Target: a mean nearest-neighbour distance of 2.17 Å, within 0.03 Å, for one of 11 crystals that contain tungsten. Calculations are done one at a time with r2SCAN in VASP 6.6.1.

Listed below is the mean atomic mass of every candidate, known in advance.

```
candidate           mean atomic mass (u)
V2FeW (Heusler)                    85.39
NbW2CN2 (Cm)                       83.44
TaWO4 (P-42_1m)                    71.46
W3Mo5N8 (P-6m2)                    71.46
Ta2W3Si8Ge2 (Fmm2)                 85.56
V3WSi2Ge2 (Pm)                     67.26
CrWO6 (P4/mmm)                     41.48
HfVW2O8 (P-4m2)                    60.43
Ag2WO4 (spinel)                    66.23
TaW3Mo2N6 (P3m1)                   84.03
TaW3Mo2 (Cm)                      154.06
```

For crystals that contain tungsten, earlier results link a higher mean atomic mass with a larger mean nearest-neighbour distance in most cases. Candidates are picked with this in mind.

For CrWO6, taken first, the mean nearest-neighbour distance is 1.84 Å. To bring the value up, TaWO4 is chosen (mean atomic mass 71.46 u, higher). Result: 2.00 Å. The result is below target. Next comes V2FeW, whose mean atomic mass is higher at 85.39 u, and it gives 2.57 Å. Since the value is too high, a crystal with a lower mean atomic mass is chosen next. This is NbW2CN2, with 83.44 u, and it gives 2.05 Å. The result lies below the target. The next candidate therefore has a higher mean atomic mass: TaW3Mo2N6, at 84.03 u, which gives 2.18 Å. Match found. The search ends with this crystal.